At which biaxial strain in the (001) plane does the density of Ti2TaAl3Co6 (Pmm2) reach 7.91 g/cm³, within 0.01 g/cm³? Calculations with PBEsol in the unnamed plane-wave code answer this. The choice is limited to 0, +0.5, +1 and +1.5 %, since these are the only settings at which runs can be made.

Starting at +1.5 %, the calculation gives 7.85 g/cm³.

It is known that stretching a crystal usually lowers its density. As the value obtained so far is too low, the search moves to +0.5 %, and the result there is 7.91 g/cm³. This is within the tolerance of the target, so the search ends after two runs.